Here's the question: at which biaxial strain in the (0001) plane does the band gap of InAlN2 (P3m1) reach 1.09 eV, to within 0.01 eV? We answer it with LDA calculations in VASP 6.6.1. Here the choice is fixed in advance: a run is possible at -1.5, -0.75, 0, +0.75 and +1.5 % and at no other setting.

At 0 %, the first calculation comes out at 1.07 eV. The result is too low. To find out which way to go, we need a second point, taken at +0.75 %, and it comes out at 1.10 eV. Here the result is inside the tolerance, and the search is done after two runs. Between the runs, an interpolation puts exactly 1.09 eV at about +0.500 %.